Here I determine the pressure at which GaAg2 (P-62m) reaches a lattice parameter a of 7.564 Å, within 0.006 Å, by calculation with PBEsol in VASP. Runs are only possible at 0, 1.5, 3 and 6 GPa.

Starting at 0 GPa, I get 7.626 Å. The result is too high. I know that pressure usually shortens the lattice parameters, so the next setting is 1.5 GPa. It gives 7.594 Å. From the last two points, a straight line gives roughly 2.9 GPa. The closest setting I can use is 3 GPa, and it gives 7.565 Å. I am now within the tolerance of the target and stop after three runs.